We look for a crystal with a longitudinal speed of sound of 4.103 km/s, give or take 0.090 km/s, among 9 crystals that contain indium. The calculations use PET-MAD-S 1.6+D3(BJ) in UPET and are done for one candidate at a time.

The following table gives the known mean atomic mass of each candidate.

<table>
<tr><th>candidate</th><th>structure</th><th>mean atomic mass (u)</th></tr>
<tr><td>In5As3P2</td><td>R3m</td><td>86.08</td></tr>
<tr><td>GaIn5Sb4P2</td><td>Cm</td><td>99.40</td></tr>
<tr><td>In3CuP2Te2</td><td>P-4m2</td><td>90.64</td></tr>
<tr><td>Ga4InAs5</td><td>I-4</td><td>76.83</td></tr>
<tr><td>ScInN2</td><td>R3m</td><td>46.95</td></tr>
<tr><td>Y2ScInN4</td><td>R3m</td><td>49.20</td></tr>
<tr><td>In4SbP3</td><td>Amm2</td><td>84.25</td></tr>
<tr><td>In2SbP</td><td>R3m</td><td>95.59</td></tr>
<tr><td>Al2InP2N</td><td>P3m1</td><td>40.79</td></tr>
</table>

Among crystals that contain indium, a higher mean atomic mass mostly goes with a lower longitudinal speed of sound, according to earlier results. This helps us choose the next candidate.

Starting with ScInN2, we find a longitudinal speed of sound of 6.222 km/s. The result is above the target. The next candidate should have a higher mean atomic mass, so we take In5As3P2 (86.08 u) and obtain 4.250 km/s. Drawing a straight line through the last two points, we expect the target near a mean atomic mass of 89.00 u. The closest remaining candidate is In3CuP2Te2, at 90.64 u, which yields 4.054 km/s. The result fits the target of 4.103 km/s, so this is the crystal we wanted. In all, the search took three runs.